We seek, among 9 films with (100) faces, a crystal whose minimum direct gap is 1.52 eV, to within 0.08 eV. Candidates are calculated one after another with PBEsol in Quantum ESPRESSO. Earlier calculations give the mean nearest-neighbour distance of every candidate. These values are collected in the following table.

```
candidate         crystal structure    film  mean nearest-neighbour distance (Å)
Sr4Sb2O(100)                 I4/mmm   9.9 Å                               2.8135
TaNbO5(100)                  Pmn2_1   3.8 Å                               1.8445
Sc2O3(100)                     C2/m  10.8 Å                               2.0527
MgCd4Te3Se2(100)              I-4m2   4.5 Å                               2.6462
Zn3Se2S(100)                 Cmc2_1   5.9 Å                               2.3447
Al3GaInAs5(100)                Imm2   4.1 Å                               2.4226
YAlO3(100)                     Pnma  10.7 Å                               1.9436
HfTiO4(100)                    C2/m  15.2 Å                               1.9406
TiO2(100)                  P4_2/mnm   4.6 Å                               1.8106
```

Among films with (100) faces, a larger mean nearest-neighbour distance has in earlier results mostly gone together with a smaller minimum direct gap. The search draws on this tendency.

We begin with Sr4Sb2O(100), which gives 0.42 eV. The result falls short of the target. We therefore turn to Al3GaInAs5(100), whose mean nearest-neighbour distance of 2.4226 Å is smaller. Its value is 1.54 eV. The tolerance is satisfied. The search ends with this crystal.